At what thickness of a hydrogen-capped film with (001) faces does the minimum direct gap of Ge (diamond) come to 1.749 eV? A result within 0.060 eV is accepted, and each run is made with HSEsol in the unnamed code. The crystal structures had been relaxed with PBE before these calculations were made. The settings at which a calculation may be performed are restricted to 4.3, 5.8, 7.2 and 8.6 Å.

The search is begun at 5.8 Å, where 2.523 eV is found. A value above the target is obtained, and a second point is needed to see the trend. At 7.2 Å, the result is 2.131 eV. The change was in the right direction but too small. A run at 8.6 Å, further along, yields 1.787 eV. Since this lies within the tolerance, no further run is needed.